### Longitudinal speed of sound screening of crystals of three elements

Goal: pick, from 12 crystals of three elements, a crystal with a longitudinal speed of sound of 6.4 km/s within 0.1 km/s. The longitudinal speed of sound comes from SevenNet-l3i5 runs in SevenNet 0.13.0, one candidate at a time. The mean atomic mass is known beforehand for each candidate:

```
candidate                  mean atomic mass (u)
RbBiO2 (R-3m)                             81.61
MgHfO3 (Cm)                               50.16
Ag2Sb8O21 (C2/m)                          49.22
Al3BP4 (P-43m)                            26.96
NbAgRu2 (Heusler)                        100.73
Au3AsSe3 (R3c)                           128.96
LiMg2Au (P-3m1)                           63.13
NiBiO3 (cubic perovskite)                 63.13
CdSiAs2 (I-42d)                           72.58
Pd3Bi2Se2 (R-3m)                         127.88
CdHg4Te5 (I-4m2)                         155.28
TiNbAl4 (Amm2)                            41.45
```

Earlier results for crystals of three elements show that a higher mean atomic mass mostly goes with a lower longitudinal speed of sound. This guides the choice of the next candidate.

The search begins with Ag2Sb8O21. Its longitudinal speed of sound comes out at 5.9 km/s. Too low. The next choice is TiNbAl4, with a lower mean atomic mass of 41.45 u, and it returns 6.4 km/s. This crystal fits the target of 6.4 km/s, and the search stops here.